I looked for the biaxial strain in the (001) plane that gives LaCeMg2 (Heusler) an in-plane stress of 0.114 GPa, allowing 0.020 GPa either way. The calculations use PET-OMat-S in UPET 0.3.1. The available runs cover -1, -0.5, +0.5 and +1 % and nothing in between.

The run at -1 % comes out at -0.251 GPa. With the value too low, I used what is known from physics: more stretching needs more tensile stress. That pointed me to -0.5 %, and the run gave -0.126 GPa. Drawing a straight line through the last two results puts the target at about +0.46 %. At +0.5 %, the nearest setting I can use, the result is 0.121 GPa. This lies close enough to the target of 0.114 GPa, and I stopped after three runs.